**Selecting from crystals that contain lanthanum on the basis of minimum direct gap**

Which of 11 crystals that contain lanthanum has a minimum direct gap of 0.5 eV, within 0.1 eV? The minimum direct gap is calculated with PBE in CP2K for one candidate at a time.

The formation energy of each candidate is known from earlier calculations and is listed below.

| candidate | formation energy (eV/atom) |
|---|---|
| LaScAl2O6 (P-3m1) | -3.05 |
| LaTiNO2 (I2_12_12_1) | -2.69 |
| La2TiPbO6 (R-3) | -2.74 |
| LaScAlBiO6 (R3) | -2.53 |
| La3Ti2N3O4 (Immm) | -2.48 |
| La2SnPbO6 (R-3) | -2.25 |
| LaMnFeIr2As12 (P-1) | -0.44 |
| LaLuAl2O6 (Pmma) | -3.20 |
| La2YGaO6 (R-3) | -2.98 |
| LaYGa2O6 (P-3m1) | -2.60 |
| LaInO3 (Pnma) | -2.43 |

Since earlier results for crystals that contain lanthanum show a higher formation energy mostly going with a smaller minimum direct gap, the candidates are chosen accordingly. First comes LaTiNO2, with a minimum direct gap of 1.3 eV. That is too high, so a crystal with a higher formation energy comes next: La2SnPbO6, whose formation energy is -2.25 eV/atom. It gives 2.9 eV. Contrary to the rule of thumb, La2SnPbO6 moved the result away from the target. The formation energy therefore does not decide everything, and the search continues. With the result above the target, LaMnFeIr2As12 is chosen for its higher formation energy of -0.44 eV/atom. It gives 0.5 eV. Since this is within the tolerance of the target value, this crystal is the one that was looked for, found after three runs.